At which strain along [0001] under uniaxial stress does the density of ScAlInN3 (P3m1) come to 4.661 g/cm³, within 0.004 g/cm³? This is determined with SevenNet-l3i5 in SevenNet. Calculations are available for -2.4, -1.2, 0, +1.2 and +2.4 % only.

The first calculation, at -1.2 %, results in 4.640 g/cm³. It is known that stretching a crystal usually lowers its density. As the current value is too low, -2.4 % is run next and gives 4.660 g/cm³. This is within the tolerance, and the search is ended.